This section determines the biaxial strain in the (001) plane required for Fe6Co5Ni (Cmmm) to reach an in-plane stress of -0.52 GPa within 0.10 GPa. All runs were performed in LAMMPS at the EAM level. No settings other than -1, -0.5, +0.5 and +1 % are accessible in the calculations.

Starting at +0.5 % gave 0.59 GPa.

Because more stretching needs more tensile stress, a result that is too high indicates on which side the next setting lies. -1 % was therefore run, giving -1.11 GPa.

Joining the last two results by a straight line puts the target at roughly -0.48 %. At -0.5 %, the nearest available setting, the result was -0.57 GPa.

The target of -0.52 GPa is thereby met within the tolerance, and the search was stopped.